At what share of As replaced by Sb does the formation energy of GaAl3As4 (Amm2) reach −0.29 eV/atom, within 0.01 eV/atom? We answer this with PBEsol calculations in VASP. Runs are limited to 0, 25, 50, 75 and 100 %, and no intermediate settings are available.

At 0 %, the starting point, the result is −0.40 eV/atom. At the extreme setting used first, the value was too low. Settings on one side are therefore the only ones left, and 25 % was tried next. It gave −0.29 eV/atom. With this, the target of −0.29 eV/atom is met within the tolerance, and the search stops here.